**Screening crystals that contain gallium by minimum direct gap**

One at a time, 11 crystals that contain gallium are calculated with PBE in SIESTA until one reaches a minimum direct gap of 1.18 eV, within 0.10 eV. The crystal structures were relaxed beforehand with PBEsol.

The mean atomic mass is already known for every candidate:

```
candidate,mean atomic mass (u)
AlGaO3 (R3),28.94
Sc4GaInN6 (C2/m),37.37
YSc2Ga2N5 (R3m),38.83
AlGaInP3 (P3m1),50.74
GaCdSbS4 (I-4),61.73
ScAl2GaN4 (R-3m),28.08
ScGaIn2O6 (R3),44.03
Ga4InAs2P3 (R3m),63.65
ScZnGaO4 (R3m),34.87
LuAlGa2O6 (R3),43.74
Al2Ga3InSb6 (Cm),92.38
```

Within crystals that contain gallium, earlier results indicate that the minimum direct gap is mostly smaller where the mean atomic mass is higher. This guides which candidate comes next. First calculated is AlGaO3: 4.02 eV. Above the target. Next is Al2Ga3InSb6, whose mean atomic mass is higher at 92.38 u, giving 0.33 eV. Since the result lies below the target, Ga4InAs2P3 comes next, with a lower mean atomic mass of 63.65 u. Its value is 0.93 eV. A linear estimate gives a mean atomic mass of about 51.68 u for the target. Among those left, AlGaInP3 with 50.74 u is closest, and its value is 1.25 eV. This crystal fits the target, and no further candidates are needed.